The question here is at which pressure the lattice parameter a of ReMo3Te4S4 (Pm) reaches 5.935 Å, to within 0.001 Å. We answer it with r2SCAN+D3(BJ) calculations in VASP. The calculations can only be run at the following settings: 0, 0.5, 1 and 2 GPa.

Our first calculation is at 0 GPa. The result is 5.950 Å. The result so far is too high. Since pressure usually shortens the lattice parameters, the next setting should lie on the side that corrects this, so we ran 1 GPa, which gave 5.936 Å. This meets the target within the tolerance, and the search stops here. All together, two runs were made.